# Target density of Co2Cu3 (R-3m) and the biaxial strain in the (0001) plane that yields it

The aim is to find the biaxial strain in the (0001) plane that brings the density of Co2Cu3 (R-3m) to 8.86 g/cm³, within 0.01 g/cm³. We answer this with PET-OMat-S in UPET 0.3.1. The available settings are limited to -0.5, 0, +0.5 and +1 %.

At 0 %, the first calculation yields 8.99 g/cm³.

So far the result is too high. From physics, stretching a crystal usually lowers its density. This points to +1 %, and the run gives 8.86 g/cm³. The result meets the target of 8.86 g/cm³ within the tolerance, so the search stops after two runs.